For C (R-3m), which strain along [1-100] under uniaxial stress brings the mean nearest-neighbour distance to 1.4245 Å? We accept a result within 0.0004 Å. Calculations are done with rev-vdW-DF2, using Quantum ESPRESSO. The setting is limited to a fixed set. It can take -0.5, 0, +0.5 and +1 %, and nothing in between.

First run: 0 %. Result: 1.4231 Å. So far the value is too low. Physics helps here: stretching a crystal usually moves its atoms apart. The next run therefore uses +0.5 % and gives 1.4246 Å. The tolerance is met, and no further run is needed. For exactly 1.4245 Å, interpolation gives a setting of about +0.467 %.